To identify which of 11 crystals of two elements reaches a shear modulus of 64.9 GPa within 3.0 GPa, the shear modulus is calculated candidate by candidate with PBE as implemented in VASP.

Earlier calculations provide the volume per atom for each candidate, as summarized below.

```
candidate             volume per atom (Å³)
Ga2Au (antifluorite)                19.900
CoF2 (P4_2/mnm)                     11.962
InP (zinc blende)                   26.447
Ba2Te3 (I4_1md)                     39.824
BP (zinc blende)                    11.746
InPt3 (Cu3Au type)                  16.590
TaAs (P-62m)                        20.276
HgTe (P3_121)                       33.747
Bi3Sb5 (R3m)                        33.891
TiC (zinc blende)                   13.224
YO (rock salt)                      14.007
```

The choice of candidates was guided by earlier results for crystals of two elements, according to which those with a larger volume per atom mostly show a lower shear modulus.

The search is begun with YO, giving 78.9 GPa. The value is too high, and Ga2Au, having a larger volume per atom of 19.900 Å³, is therefore examined. It gives 16.2 GPa. From a straight line through the last two points, the target is expected near a volume per atom of 15.323 Å³. Among those remaining, InPt3 (16.590 Å³) is nearest, and its calculation gives 64.5 GPa. This crystal meets the target within the tolerance and is thus the one being looked for.